# Finding a crystal with a given density of states near the Fermi level among crystals of space group P-6m2

To find which of 10 crystals of space group P-6m2 reaches a density of states near the Fermi level of 1.530 states/eV per atom within 0.030 states/eV per atom, candidates are calculated in turn with PBE in GPAW 26.7.0 with local orbitals. The mean atomic mass is already known for each candidate and is listed in the following table.

| candidate | mean atomic mass (u) |
|---|---|
| InCo4P | 63.59 |
| Co4GeP | 56.56 |
| Co3Pd | 70.80 |
| Be3InBi2P | 84.40 |
| GaFe6Sn | 65.44 |
| Co4SnP | 64.24 |
| Be3TlBi2P | 97.19 |
| TaPbSe2 | 136.52 |
| Be3AlBi2P | 71.85 |
| Be3GaBi2P | 77.96 |

In earlier results for crystals of space group P-6m2, candidates with a higher mean atomic mass have mostly had a lower density of states near the Fermi level. This is used here to narrow the choice.

Starting with Be3AlBi2P, we obtain 0.238 states/eV per atom. To raise the value toward the target, we move to a lower mean atomic mass with InCo4P, whose mean atomic mass is 63.59 u. Its result is 1.540 states/eV per atom. The result falls within the tolerance, so this crystal is the one sought, found after two runs.